**Finding the pressure at which NaCNO (R3m) reaches a target band gap**

The task is to bring the band gap of NaCNO (R3m) to 5.231 eV, within 0.010 eV, by changing the pressure. Each run is an r2SCAN calculation in GPAW. The choice is limited to 0, 2.5, 5 and 7.5 GPa. A run at a setting in between is not possible.

The first setting is 0 GPa. It gives 5.009 eV. The first run used the setting at one end of the range, and its result was too low. Only settings on one side remain. The next run uses 2.5 GPa and gives 5.106 eV. We draw a straight line through the last two results. It meets the target near 5.7 GPa. We run at 5 GPa, the closest setting, and get 5.177 eV. By a straight line through the last two runs, the target lies near 6.9 GPa. The nearest setting is 7.5 GPa. It yields 5.233 eV. This is close enough to 5.231 eV. The search ends after four runs.

The next table gives every run from this text, from first to last.

```
pressure (GPa)  band gap (eV)
0                       5.009
2.5                     5.106
5                       5.177
7.5                     5.233
```